The question here is which of 8 crystals with the wurtzite structure has a volume per atom of 43.31 Å³, to within 0.40 Å³. I calculated the volume per atom of the candidates one after another with LDA, using VASP 6.6.1.

I list below the mean atomic mass of each candidate, which is known in advance.

\begin{tabular}{lr}
\hline
candidate & mean atomic mass (u) \\
\hline
CuCl & 49.50 \\
BaHg & 168.96 \\
CdO & 64.20 \\
AlP & 28.98 \\
GaP & 50.35 \\
InP & 72.90 \\
LiCl & 21.20 \\
LiF & 12.97 \\
\hline
\end{tabular}

I chose candidates using a trend seen in earlier results for crystals with the wurtzite structure: those with a higher mean atomic mass mostly also have a larger volume per atom.

The search opened with LiCl, which yielded 18.82 Å³. That is too low. Moving to a higher mean atomic mass, I calculated BaHg, whose mean atomic mass is 168.96 u, and found 43.39 Å³. The crystal thus meets the criterion, and the search was complete after two runs.